Looking through crystals that contain vanadium for a given formation energy

We search 12 crystals that contain vanadium for a formation energy of -0.6121 eV/atom, within 0.0300 eV/atom, calculating one candidate at a time with PET-OMAD-S in UPET. Earlier calculations already give the volume per atom of each candidate, so we list them here.

| candidate | structure | volume per atom (Å³) |
|---|---|---|
| Ta2Nb2V3N7 | C2/m | 9.73 |
| V2AlRe | Heusler | 13.58 |
| VW | CsCl type | 14.21 |
| VZn2BAs4 | I-4 | 19.47 |
| Ti3V3Al2C4 | P3m1 | 11.46 |
| V2Sn | I4/mmm | 15.38 |
| Ta2NbVC4 | Pmm2 | 10.50 |
| Nb5VAs2 | P-4m2 | 15.96 |
| V2MoB6 | R-3m | 8.00 |
| Ta2V2CN | P3m1 | 11.94 |
| TaV2 | cubic Laves | 14.59 |
| Ta2V2SiC3 | R3m | 11.23 |

Here the volume per atom helps us. For crystals that contain vanadium, earlier results show that a larger volume per atom mostly means a higher formation energy, so we pick candidates accordingly.

1. We begin with Ta2V2SiC3 and get -0.5569 eV/atom.
2. The result is above the target, so we go for a smaller volume per atom. With Ta2Nb2V3N7, at 9.73 Å³, we get -1.1670 eV/atom.
3. That lands too low. We choose Ta2NbVC4, which has a larger volume per atom of 10.50 Å³, and get -0.6008 eV/atom.

That is the one we want, so we stop the search after three runs.